### A crystal with a set formation energy among crystals that contain indium

Which of 12 crystals that contain indium has a formation energy of -1.4025 eV/atom, within 0.0500 eV/atom? The formation energy is calculated with PBEsol in VASP, one candidate at a time. The volume per atom of every candidate is known from earlier calculations:

| candidate | structure | volume per atom (Å³) |
|---|---|---|
| AlGa2InP4 | Cm | 21.435 |
| AlInAs2 | P-3m1 | 20.530 |
| Ga2In3As3P2 | Imm2 | 24.749 |
| ScIn3N4 | Cm | 15.161 |
| ScGa4InN6 | Cm | 12.443 |
| GaInS3 | I4/mcm | 19.735 |
| Ce2InO2 | I4/mmm | 20.094 |
| AlInAu2O4 | R-3m | 12.762 |
| AlGa2InAs4 | P-42m | 24.059 |
| Ga2InBi3 | P3m1 | 33.766 |
| Al2Ga5InAs8 | Cm | 23.394 |
| In7Sb2As5 | R3m | 30.037 |

For crystals that contain indium, earlier results show volume per atom and formation energy mostly rising together. A larger volume per atom therefore points to a higher formation energy.

Candidate one is Al2Ga5InAs8, at -0.3084 eV/atom.

Above the target. Next is AlInAu2O4, whose volume per atom is smaller at 12.762 Å³, giving -1.4182 eV/atom.

This crystal is the one sought, and the search ends.